# Determination of the biaxial strain in the (001) plane at which HfTi2NbSi4 (Pmmm) attains a given volume per atom

For HfTi2NbSi4 (Pmmm), the volume per atom depends on the biaxial strain in the (001) plane. The aim is to find the setting that gives 15.74 Å³ within a tolerance of 0.04 Å³, and r2SCAN calculations in the unnamed plane-wave code are used for this. The settings at which a calculation may be performed are restricted to -2.4, -1.2, 0, +1.2 and +2.4 %.

The first run, at 0 %, gives 15.55 Å³.

The next setting is fixed by the observation that stretching a crystal usually gives it more volume. As the present value is too low, the run is made at +1.2 %. It gives 15.76 Å³.

Since this lies within the tolerance, no further run is needed.

From interpolation between the runs, the setting for exactly 15.74 Å³ is estimated to be about +1.09 %.